Using PBE in CP2K, we calculated the density of states near the Fermi level of one candidate at a time, looking among 9 films with (001) faces that contain carbon for a value of 0.149 states/eV per atom within 0.010 states/eV per atom. Earlier calculations had given the mean nearest-neighbour distance for every candidate. These values are collected in the following table.

```json
[
  {"candidate": "Ti2NbCN2(001)", "crystal structure": "Immm", "film": "13.7 Å", "mean nearest-neighbour distance (Å)": 2.1100},
  {"candidate": "Zr2Hf3C5(001)", "crystal structure": "–", "film": "12 Å, Zr at the surface", "mean nearest-neighbour distance (Å)": 2.2804},
  {"candidate": "Co2C(001)", "crystal structure": "Pnnm", "film": "5.7 Å", "mean nearest-neighbour distance (Å)": 1.8508},
  {"candidate": "TiTa2C3(001)", "crystal structure": "Immm", "film": "9.4 Å", "mean nearest-neighbour distance (Å)": 2.1548},
  {"candidate": "NbCrC2(001)", "crystal structure": "–", "film": "9 Å, Cr at the surface", "mean nearest-neighbour distance (Å)": 2.0880},
  {"candidate": "NbC(001)", "crystal structure": "rock salt", "film": "13.3 Å", "mean nearest-neighbour distance (Å)": 2.1815},
  {"candidate": "LaC2(001)", "crystal structure": "I4/mmm", "film": "6.6 Å", "mean nearest-neighbour distance (Å)": 1.6941},
  {"candidate": "Hf3Nb2C5(001)", "crystal structure": "–", "film": "12 Å, Nb at the surface", "mean nearest-neighbour distance (Å)": 2.1870},
  {"candidate": "TaNb2CN2(001)", "crystal structure": "Immm", "film": "14.0 Å", "mean nearest-neighbour distance (Å)": 2.1536}
]
```

For films with (001) faces that contain carbon, earlier results indicated that a larger mean nearest-neighbour distance mostly went with a lower density of states near the Fermi level. We used this to choose among the candidates. Starting with NbCrC2(001), we found a density of states near the Fermi level of 0.451 states/eV per atom. The last value exceeded the target, so Hf3Nb2C5(001), with its larger mean nearest-neighbour distance of 2.1870 Å, was calculated next, giving 0.173 states/eV per atom. Since the last result was too high, a candidate with a larger mean nearest-neighbour distance was taken. For Zr2Hf3C5(001) (2.2804 Å), 0.151 states/eV per atom was obtained. The value was close enough to 0.149 states/eV per atom, and the search stopped with this crystal.